To find the biaxial strain in the (0001) plane at which Ge2C3 (R3m) attains a density of 5.51 g/cm³, within 0.01 g/cm³, we performed a series of GFN1-xTB calculations with tblite. Since runs are possible only at -3, -2, -1 and 0 %, the answer is restricted to these values.

The first calculation, at 0 %, gives 5.27 g/cm³.

It is known that stretching a crystal usually lowers its density. As the current result was too low, this pointed to -2 % as the next setting, and the run there gave 5.44 g/cm³.

Drawing a straight line through the last two points suggests that the target is reached at roughly -2.8 %. At the nearest available setting, -3 %, the calculation yields 5.51 g/cm³.

The result is thus within the tolerance, and the search concluded after three runs in total.